**Worked example: tuning the lattice parameter a of CaMgC2O6 (R-3) through the pressure**

Suppose we need CaMgC2O6 (R-3) with a lattice parameter a of 4.7392 Å, within 0.0040 Å. Which pressure achieves this? Calculations with PET-MAD-S 1.6 in UPET will tell. Calculations are available only at the following settings: 0, 3, 6 and 9 GPa.

The first run, at 0 GPa, gives 4.8094 Å.

Recall that pressure usually shortens the lattice parameters. The value so far being too high, the next run takes 6 GPa, and the result is 4.7559 Å.

Fitting a straight line to the last two results puts the target at roughly 7.9 GPa. Running at 9 GPa, the nearest setting, gives 4.7365 Å.

This is within the tolerance, so the search ends.